This section follows a search for the pressure that gives Cu3AsP2Cl2 (Fmm2) a density of states near the Fermi level of 0.36 states/eV per atom, within 0.01 states/eV per atom, the density of states near the Fermi level being calculated with PBE in GPAW 26.7.0. The search is confined to the settings 0, 1.5, 3, 4.5 and 6 GPa, since these are the only ones at which a run can be made.

Starting at 0 GPa, one obtains 0.44 states/eV per atom.

The search began at an end of the available settings, where the result proved too high. With every remaining option on the opposite side, the natural next step was 3 GPa, and it produced 0.36 states/eV per atom. This lies within the tolerance, and the search ends here.